The task is to find the biaxial strain in the (001) plane at which GdGa8Ru4 (I4/mmm) has a volume per atom of 16.501 Å³, within 0.030 Å³, using PET-OMat-S calculations in UPET 0.3.1. Here the choice is restricted: a run can be set up at -1.5, 0, +1.5 and +3 %, but nowhere else.

The first run, at 0 %, gives 16.267 Å³. It is well established that stretching a crystal usually gives it more volume. Given that the current value is too low, +1.5 % is the natural next choice, and it yields 16.495 Å³. Close enough: the search is complete.